# Finding the biaxial strain in the (001) plane that gives Ti3VSi2Ge2 (Pmmm) a chosen strain normal to the plane

The biaxial strain in the (001) plane is varied for Ti3VSi2Ge2 (Pmmm). The aim is a strain normal to the plane of 0.7 %, with a tolerance of 0.1 %. UPET computes each run with PET-MAD-S 1.6. We can run the calculation at -1.6, -0.8, +0.8 and +1.6 %, and at no other setting.

We start at -1.6 %. The result is 1.4 %.

The value so far is too high. We know that a crystal that is stretched in a plane usually gets thinner across it. The next setting is therefore +0.8 %. It gives -0.6 %.

From the last two runs, a straight line gives about -0.76 %. We take -0.8 %, the nearest setting. It returns 0.7 %.

This is within the tolerance. The search ends.

The runs are summarized in the following table. They appear in the order in which they were carried out.

| strain (%) | normal strain (%) |
|---|---|
| -1.6 | 1.4 |
| 0.8 | -0.6 |
| -0.8 | 0.7 |